Finding a crystal with the wanted Fermi velocity among crystals that contain gallium

Using AM05 in VASP, we go through 10 crystals that contain gallium one by one, looking for a Fermi velocity of 11.704 ×10⁵ m/s within 0.400 ×10⁵ m/s. From earlier calculations, the mean nearest-neighbour distance is already known for every candidate:

```
candidate  structure  mean nearest-neighbour distance (Å)
GaCuSn          I4mm                                2.696
GaTe       rock salt                                2.901
MnGaCo2      Heusler                                2.436
Ga2PdPt       P4/mmm                                2.659
AlGaSbN         Pmm2                                2.132
Ga2TeS        P4/mmm                                2.768
GaFe2Co        F-43m                                2.438
YGa2          P6/mmm                                2.648
GaInP2          R-3m                                2.595
GaFe3          Fm-3m                                2.451
```

Among crystals that contain gallium, a larger mean nearest-neighbour distance has mostly gone with a higher Fermi velocity in earlier results. We use that to guide the choice. We start with Ga2PdPt, which gives a Fermi velocity of 8.302 ×10⁵ m/s. Below the target. GaTe has a larger mean nearest-neighbour distance, 2.901 Å, and gives 11.834 ×10⁵ m/s. That matches the target of 11.704 ×10⁵ m/s, and the search ends after two runs.